## Search over biaxial strain in the (0001) plane for a wanted volume per atom of BN (P-6m2)

Calculations with LDA in GPAW determine the biaxial strain in the (0001) plane that brings the volume per atom of BN (P-6m2) to 8.87 Å³ within 0.05 Å³. Only the settings -3, -1.5, 0, +1.5 and +3 % are available for runs.

First run at −3 % gives 8.10 Å³. The value so far is too low. Since stretching a crystal usually gives it more volume, the next setting is −1.5 %, which gives 8.35 Å³. A straight line through the last two runs reaches the target at about +1.6 %. The nearest available setting, +1.5 %, gives 8.86 Å³. The search is complete after three runs, as this result lies within tolerance.